**Finding the pressure that gives BiSbTe2O2 (Cmmm) a chosen mean nearest-neighbour distance**

At what pressure does the mean nearest-neighbour distance of BiSbTe2O2 (Cmmm) come to 2.4006 Å, within 0.0030 Å? I answered this with PET-OMat-S calculations in UPET. It should be said that runs could only be carried out at 0, 1.5, 3, 4.5 and 6 GPa, and no intermediate settings were considered.

Starting at 0 GPa gives a value of 2.4701 Å. It is known that pressure usually brings the atoms closer together. As the result up to this point was too high, this pointed towards 1.5 GPa, which gave 2.4479 Å. A straight line through the last two runs reaches the target at about 4.7 GPa. The nearest available setting is 4.5 GPa, which gives 2.4149 Å. A linear estimate based on the last two runs gives about 5.8 GPa. The nearest available setting is 6 GPa, and there the result is 2.4018 Å. This lies close enough to the target of 2.4006 Å, and the search was therefore stopped after four runs.

The following table brings together all of the runs, listed in the order they were completed.

```
pressure (GPa)	mean nearest-neighbour distance (Å)
0	2.4701
1.5	2.4479
4.5	2.4149
6	2.4018
```